## Search for a specified energy above the bulk among single layers

Which of 10 single layers has an energy above the bulk of 0.187 J/m², to within 0.007 J/m²? To answer this, the energy above the bulk is calculated for individual candidates in turn, using r2SCAN+D3(BJ) in GPAW 26.7.0.

For each candidate, the mean nearest-neighbour distance is already known from previous calculations and is listed below.

| candidate | mean nearest-neighbour distance (Å) |
|---|---|
| W2TeS3 | 2.45 |
| TiPtTeSe3 | 2.50 |
| CdPbTe2 | 2.87 |
| GaIn5Se6 | 2.59 |
| GaInTeSe | 2.63 |
| CdI2 | 3.00 |
| Zr2Hf3S10 | 2.55 |
| HgSnSe2 | 2.68 |
| HgPSe3 | 2.26 |
| GaInSe2 | 2.55 |

The selection relies on a trend seen in earlier results for single layers: those with a larger mean nearest-neighbour distance mostly have a lower energy above the bulk. The initial candidate is HgPSe3, which gives 0.281 J/m². With the result too high, a candidate with a larger mean nearest-neighbour distance is selected, namely W2TeS3 at 2.45 Å. It yields 0.458 J/m². The value for W2TeS3 departs from the target in the direction opposite to that expected. Factors other than the mean nearest-neighbour distance are therefore involved. The search is continued. To lower the result, the next crystal has a larger mean nearest-neighbour distance: CdI2, at 3.00 Å. Its calculation gives 0.190 J/m². This is the crystal in question, and no further candidates are examined.